# Searching crystals that contain sulfur for a target minimum direct gap

Which of 13 crystals that contain sulfur has a minimum direct gap of 1.75 eV, within 0.05 eV? The minimum direct gap is determined for one candidate at a time with FLEUR using PBEsol. All crystals were first relaxed at the r2SCAN level, and these structures were then used throughout.

For all candidates the mean atomic mass is available in advance, as the following table shows.

<table>
<tr><th>candidate</th><th>structure</th><th>mean atomic mass (u)</th></tr>
<tr><td>LiIrS2</td><td>P-3m1</td><td>65.82</td></tr>
<tr><td>HfS2</td><td>Pca2_1</td><td>80.87</td></tr>
<tr><td>HfZnCu2S4</td><td>I-42m</td><td>62.40</td></tr>
<tr><td>Pb7SeS6</td><td>C2/m</td><td>122.98</td></tr>
<tr><td>Ag3SBr</td><td>R32</td><td>87.11</td></tr>
<tr><td>AlAgS2</td><td>P6_3/mmc</td><td>49.74</td></tr>
<tr><td>LiBiS2</td><td>R-3m</td><td>70.01</td></tr>
<tr><td>ZnS</td><td>wurtzite</td><td>48.72</td></tr>
<tr><td>BeCdSeS</td><td>Pmm2</td><td>58.11</td></tr>
<tr><td>HfSF2</td><td>P4/mmm</td><td>62.14</td></tr>
<tr><td>BaMoS4</td><td>I4_1/a</td><td>60.25</td></tr>
<tr><td>MgCu2SiSe2S2</td><td>Fmm2</td><td>50.19</td></tr>
<tr><td>AlAgS2</td><td>R-3m</td><td>49.74</td></tr>
</table>

Earlier results for crystals that contain sulfur point to a common trend: where the mean atomic mass is higher, the minimum direct gap is mostly smaller. This relation guided the choice of candidates.

The first candidate is LiIrS2, whose minimum direct gap comes out as 1.16 eV.

The value lies below the target, which points to a candidate whose mean atomic mass is lower. For ZnS, with 48.72 u, the result is 2.08 eV.

A straight line through the last two results puts the target at a mean atomic mass of about 54.85 u. Of the remaining candidates, BeCdSeS comes nearest with 58.11 u, and it gives 1.43 eV.

Drawing a straight line through the two most recent results places the target at a mean atomic mass of roughly 53.49 u, which leads to MgCu2SiSe2S2 (50.19 u) and a result of 1.16 eV.

That MgCu2SiSe2S2 moves the result away from the target shows the limits of the rule of thumb, since the mean atomic mass is not all that counts. As the result falls short of the target, the search turns to a crystal with a lower mean atomic mass, namely AlAgS2 (P6_3/mmc) (49.74 u), and obtains 1.74 eV.

As this result meets the target within the tolerance, this crystal is the one being looked for, and the search was complete after five runs.